CuPt (R-3m): vary strain along [0001] under uniaxial stress until the Drude plasma energy is 7.141 eV (tolerance 0.007 eV). Calculated with PBEsol using the unnamed code. Runs are available only at 0, +1.5, +3 and +4.5 %.

At +4.5 %: 7.209 eV. Result of the first run is above the target. That run already sat at the limit of the range, so the search can only move one way. +3 % gives 7.178 eV. A line through the last two results gives about +1.2 %. Nearest setting is +1.5 %, result 7.138 eV. The result is close enough to 7.141 eV. Search ends.

Run list, in order of execution:

```
strain (%)  Drude plasma energy (eV)
4.5                            7.209
3                              7.178
1.5                            7.138
```